Our candidates are 12 films that contain antimony. The goal is a surface energy of 0.293 J/m², within 0.020 J/m². Each calculation uses SevenNet-l3i5 in SevenNet and covers one crystal. From earlier calculations, each candidate has a known mean nearest-neighbour distance. The table collects them.

| candidate | crystal structure | film | mean nearest-neighbour distance (Å) |
|---|---|---|---|
| GaInSb2(11-20) | P3m1 | 11.1 Å | 2.717 |
| Li4CuAgSb2(11-20) | R3m | 11.5 Å | 2.677 |
| GaSb(11-20) | wurtzite | 6.5 Å | 2.636 |
| Ga4SbAs3(010) | Cm | 8.2 Å | 2.470 |
| AlSb(110) | zinc blende | 4.4 Å | 2.645 |
| Ga4InSb5(11-20) | R3m | 6.7 Å | 2.666 |
| PtSb2(001) | Pa-3 | 9.8 Å | 2.669 |
| RuSbTe(001) | P2_1/c | 9.1 Å | 2.575 |
| AlInSbN(11-20) | P3m1 | 5.8 Å | 2.115 |
| InSb(10-10) | wurtzite | 8.1 Å | 2.847 |
| MnNiSb(110) | half-Heusler | 6.2 Å | 2.541 |
| SnSb(001) | rock salt | 6.1 Å | 2.933 |

To choose, we use what earlier results show for films that contain antimony. Those with a larger mean nearest-neighbour distance mostly have a lower surface energy. We begin with AlInSbN(11-20) and get 0.325 J/m². Too high. The next candidate should have a larger mean nearest-neighbour distance. We choose Ga4SbAs3(010), whose mean nearest-neighbour distance is 2.470 Å, and get 0.450 J/m². The rule of thumb fails for Ga4SbAs3(010). Its result is further from the target. Other things matter besides the mean nearest-neighbour distance. We go on. We are above the target. So we look for a larger mean nearest-neighbour distance. MnNiSb(110), at 2.541 Å, gives 1.256 J/m². For MnNiSb(110), the value went the wrong way. The rule of thumb did not hold here. The mean nearest-neighbour distance is only part of the story, so we continue. We are above the target. So we look for a larger mean nearest-neighbour distance. SnSb(001), at 2.933 Å, gives 0.120 J/m². The linear estimate from the last two results is a mean nearest-neighbour distance of about 2.873 Å. InSb(10-10), at 2.847 Å, is the nearest one left. Its result is 0.261 J/m². That is too low. So next we pick a crystal with a smaller mean nearest-neighbour distance: GaInSb2(11-20), at 2.717 Å. It gives 0.306 J/m². This is the crystal we were looking for.